The question is which of 15 crystals of four elements has a longitudinal speed of sound of 8.85 km/s, within 0.20 km/s. We calculate the longitudinal speed of sound with PBEsol in VASP 6.6.1, one candidate at a time. From earlier calculations, we already know the mean nearest-neighbour distance of each candidate:

| candidate | mean nearest-neighbour distance (Å) |
|---|---|
| Au2HgSiTe4 (I-42m) | 2.6354 |
| In2BSb2As (I-4m2) | 2.5007 |
| Ta2NbVC4 (Pmm2) | 2.1658 |
| BaSr5H3N3 (P31m) | 2.5812 |
| Ca2CdSe2F2 (P-4m2) | 2.4659 |
| KNaTa2O6 (Amm2) | 2.1397 |
| Sc4Ni3PdSb4 (P-43m) | 2.6330 |
| Si2GeSnO8 (P-1) | 1.8102 |
| MgAl4CdS8 (F-43m) | 2.4241 |
| InCd2AuSe4 (I-42m) | 2.6021 |
| LiScTeS (Pmm2) | 2.4968 |
| Mg2ZnCdSe4 (P3m1) | 2.5296 |
| Ba6GeSnO2 (Fm-3m) | 2.8956 |
| In2CdSiAs4 (I-42m) | 2.4703 |
| Sr2ScTaO6 (Fm-3m) | 2.1610 |

So for crystals of four elements, the earlier results suggest a rule: when the mean nearest-neighbour distance is larger, the longitudinal speed of sound is mostly lower. We use that to pick candidates.

We start with Sc4Ni3PdSb4, and its longitudinal speed of sound comes out at 5.38 km/s.

Since that's too low, we look for a smaller mean nearest-neighbour distance. For KNaTa2O6 the mean nearest-neighbour distance is 2.1397 Å, and the result is 7.25 km/s.

We're under the target, so the next candidate should have a smaller mean nearest-neighbour distance. Si2GeSnO8 has 1.8102 Å, and it comes out at 8.85 km/s.

So this crystal is the match, and the search ends after three runs.